At which pressure does ScPb2SbO6 (P4/mmm) have a band gap of 2.224 eV? We accept a deviation of 0.004 eV. The calculations use PBE in the unnamed code. Pick the setting from this list: 0, 2, 4, 6 and 8 GPa. Other values cannot be run.

First we calculate at 0 GPa. This gives 2.198 eV. Our first run took an end setting. The value came out too low. So we can only move in one direction. We try 2 GPa and get 2.225 eV. The result is within the tolerance. The search is done.